### Tuning the static permittivity of BeO (P4_2/mnm) by biaxial strain in the (110) plane

Using the unnamed code with PBEsol, we change the biaxial strain in the (110) plane for BeO (P4_2/mnm) until its static permittivity lies within 0.1 of 7.5. Runs can be done only at 0, +1.5, +3 and +4.5 %.

The first run, at 0 %, gives 6.9. Since the first run, at an extreme setting, came out too low, the search can only move in one direction. +1.5 % is next and yields 7.2. A linear estimate based on the last two runs gives about +3.0 %. The closest setting available is +3 %, with 7.5. The result is close enough to 7.5, and the search ends here.